Matching a desired Young's modulus within a set of crystals of space group Imm2 that contain oxygen

This section shows how to search a set of 8 crystals of space group Imm2 that contain oxygen for a Young's modulus of 260.76 GPa, within 6.00 GPa. The Young's modulus of each candidate is calculated in turn with SevenNet-0+D3(BJ) in SevenNet. We start from earlier calculations, which provide the mean nearest-neighbour distance of each candidate. The following table summarizes them.

```
candidate,mean nearest-neighbour distance (Å)
BaSrCuO3,2.1656
ZnCd2O3,2.0652
Hf2SiSnO8,1.9155
Ti2SiGeO8,1.8437
Ti2SiSnO8,1.8682
SrHf2PbO6,2.1737
AlInCu2O4,1.8980
Zr2SiSnO8,1.9231
```

Earlier results for crystals of space group Imm2 that contain oxygen show that those with a larger mean nearest-neighbour distance mostly have a lower Young's modulus. We use this trend to guide our choice. To begin with, we calculate Zr2SiSnO8 and find a Young's modulus of 213.38 GPa. The result lies below the target. We therefore turn to Ti2SiGeO8, which has a smaller mean nearest-neighbour distance of 1.8437 Å, and obtain 297.34 GPa. From a straight line through the last two results we estimate a mean nearest-neighbour distance of about 1.8783 Å. The best match among the remaining crystals is Ti2SiSnO8 (1.8682 Å), for which we find 262.09 GPa. Since the value lies within the tolerance, this is the crystal we set out to find. In total the search required three runs.